I want to know at what biaxial strain in the (001) plane the strain normal to the plane of Ga2AsCl (Pmn2_1) comes to -2.0 %, within 0.2 %, and I determine this from PBEsol calculations run in GPAW. I can run the calculation at -2, -1, +1 and +2 % and at no other setting.

A first calculation at -1 % yields 1.0 %. Status: the value is too high. From physics, a crystal that is stretched in a plane usually gets thinner across it. I therefore ran +1 % next, which returned -1.0 %. The straight line through the last two results meets the target at about +2.0 %. At +2 %, the closest setting, the result is -2.0 %. The result is within tolerance of the target, so no further runs are needed. Total: three runs.